Tuning the density of PbTiO3 (P4mm) by pressure

For PbTiO3 (P4mm), the pressure is sought at which the density comes to 8.86 g/cm³, with a tolerance of 0.03 g/cm³. Each run uses LDA as implemented in SIESTA 5.4.2. The available runs are restricted to the settings 0, 5, 10 and 15 GPa.

The initial run is made at 0 GPa and gives 8.39 g/cm³. The last value was too low. Because pressure raises the density, the search continued at 5 GPa, where the value is 8.67 g/cm³. Drawing a straight line through the two most recent results gives about 8.4 GPa for the target. The run at 10 GPa, the nearest available setting, gives 8.87 g/cm³. The value is within the tolerance of the target, so the search stops here, after three runs in total.